# Searching crystals of three elements for a target effective electron mass

The search covers 9 crystals of three elements, looking for an effective electron mass of 0.335 mₑ with a tolerance of 0.020 mₑ. Each candidate is calculated separately with PBEsol in ABINIT. Values of the band gap, known from earlier calculations, are given for each candidate in the table below.

```
candidate  structure  band gap (eV)
AlGa2As3      P6_3mc           0.70
ZrSnO3          P4mm           1.28
Li8PbO6          R-3           2.53
Zn2HgTe3       I-4m2           0.39
LuGaO3          C2/m           3.15
LuBO3           R-3c           5.04
KAgCl2            Cm           1.98
YIn5N6         P-3m1           0.40
SiGeO4        P2_1/c           3.04
```

The choice is guided by earlier results for crystals of three elements: in these, a larger band gap mostly comes with a larger effective electron mass. Calculation starts with AlGa2As3, whose effective electron mass comes out at 0.052 mₑ. A value that is too low calls for a larger band gap, so Li8PbO6, whose band gap is 2.53 eV, is calculated next, giving 0.672 mₑ. A linear estimate from the last two results places the target near a band gap of 1.54 eV. The closest remaining candidate is ZrSnO3 (1.28 eV), which yields 0.334 mₑ. With this result the crystal sought is found, and no further candidates are examined.